## Adjusting the share of Se replaced by S to bring BeSe (zinc blende) to a target lattice parameter a

Aim: find the share of Se replaced by S at which BeSe (zinc blende) has a lattice parameter a of 5.1271 Å (tolerance 0.0100 Å). Method: PET-MAD-S 1.6+D3(BJ), run in UPET. Calculations are limited to the settings 0, 37.5, 50, 87.5 and 100 %.

First run at 87.5 %: 4.8791 Å. Since the value is too low and one run cannot show the trend, a run at 100 % follows. It gives 4.8432 Å. From a linear estimate the target lies at about 1 %. The run at 0 %, as near as is available, gives 5.1337 Å. That meets the target of 5.1271 Å within tolerance. No further runs needed.